Among 8 crystals that contain antimony, one with a band gap of 0.494 eV within 0.020 eV is sought. The calculations use r2SCAN in VASP 6.6.1, one candidate at a time. All structures come from an earlier relaxation with r2SCAN+rVV10. Each candidate comes with a known mean atomic mass, listed here.

| candidate | mean atomic mass (u) |
|---|---|
| Ga4SbN3 (P3m1) | 55.3 |
| Ge2BiSbTe5 (R3m) | 123.8 |
| Ge2Sb2Se5 (P-3m1) | 87.1 |
| GeBi3SbTe7 (P3m1) | 142.9 |
| InSbAsP (R3m) | 85.6 |
| GeSb2Se4 (R3m) | 90.3 |
| GaB5SbN5 (P3m1) | 26.3 |
| AlBSbN (Cm) | 43.4 |

For crystals that contain antimony, earlier results indicate that band gap is mostly larger where mean atomic mass is higher. The search uses this to pick candidates.

The first candidate is GeSb2Se4, with a band gap of 0.276 eV.

Too low. Next is Ge2BiSbTe5, whose mean atomic mass of 123.8 u is higher, with a result of 0.292 eV.

Since the result is too low, GeBi3SbTe7 is chosen next for its higher mean atomic mass of 142.9 u, and it gives 0.659 eV.

With three runs completed, the search comes to an end without finding the wanted crystal. Both the results and the rule behind the search point to a mean atomic mass between 123.8 u and 142.9 u. Among the candidates not yet computed, none has a value in that interval. The best result remains GeBi3SbTe7's, with 0.659 eV.